## The share of Zn replaced by In at which BaZn2O3 (Immm) reaches a desired lattice parameter b

To find where the lattice parameter b of BaZn2O3 (Immm) comes to 4.39 Å, within 0.01 Å, we vary the share of Zn replaced by In and calculate each setting with MACE-MPA-0 in MACE 0.3.16. Only the settings 0, 5.56, 10 and 25 % are available for calculation.

At 25 %, the calculation returns 4.44 Å.

No setting lies past the first one, and that first run gives a value that is too high. The search therefore turns to the remaining side and tries 5.56 %, which produces 4.41 Å.

Still short of the target, we push on to 0 %, which returns 4.39 Å.

That meets the target of 4.39 Å within the tolerance, so no further runs are needed.